## Search over thickness of a film with (10-10) faces for a target band gap of Sc2InN3 (P-3m1)

The aim was to find the thickness of a film with (10-10) faces at which the band gap of Sc2InN3 (P-3m1) reached 0.271 eV, within 0.020 eV. This was answered with PBEsol calculations in VASP. Only the settings 5.6, 8.4, 11.2 and 14 Å were available for the runs.

The first run, at 14 Å, gave 0.329 eV. With the first run already at the end of the available settings and its result too high, only one side was left to search. The run at 11.2 Å followed and gave 0.324 eV. The last step had gone the right way but not far enough, so the next run was made further on, at 8.4 Å. It gave 0.265 eV. This was within the tolerance, and the search ended after three runs.